## Determination of the shear strain between [110] and [001] that sets the minimum direct gap of Sr2TiO4 (I4/mmm)

The task is to find the shear strain between [110] and [001] at which the minimum direct gap of Sr2TiO4 (I4/mmm) reaches 2.205 eV, within 0.004 eV. This is determined by calculations with optB88-vdW in VASP. The crystal structures had been relaxed with HSE06 before these calculations. Permitted settings for the runs: 0, +1.5, +3 and +4.5 %.

Run 1 at 0 % gives 2.223 eV.

Run 1 was made at an extreme setting. Its result exceeds the target, which leaves the settings on one side as the only candidates. +1.5 % follows and yields 2.205 eV. This is within the tolerance, and the search ends.